Effective hole mass of HfSe2 (CdI2 type) as a function of strain along [1-100] under uniaxial stress

The task is to locate the strain along [1-100] under uniaxial stress for which the effective hole mass of HfSe2 (CdI2 type) equals 0.550 mₑ, with a tolerance of 0.001 mₑ. All runs use r2SCAN+rVV10 in VASP. Calculations are available only at 0, +1.5, +3 and +4.5 %, so the question can be answered only for these settings.

A first calculation is made at 0 % and gives 0.323 mₑ. Because the opening run at the extreme end of the range already produced a value below the target, the search could move in one direction only. At +1.5 % the result was 0.548 mₑ. Further along in the same direction, at +3 %, the calculation gives 0.550 mₑ, as the previous step was too short. In total three runs were needed, as this result falls within the tolerance.